Search over strain along [100] under uniaxial stress for a target density of ZrTi5N6 (C2/m)

For ZrTi5N6 (C2/m), the question was at which strain along [100] under uniaxial stress its density would equal 5.73 g/cm³, within 0.01 g/cm³. It was answered with PET-OMat-S calculations run in UPET. No runs were possible at settings other than -1.2, 0, +1.2 and +2.4 %.

At +1.2 %, the first result was 5.67 g/cm³. At this point the result was too low. It is known that stretching a crystal usually lowers its density, so the search moved to 0 %. This gave 5.70 g/cm³. The straight line through the two latest points met the target at about −1.2 %. At −1.2 %, the nearest available setting, the result was 5.73 g/cm³. The result matched the target of 5.73 g/cm³ within the tolerance, and no further runs were made.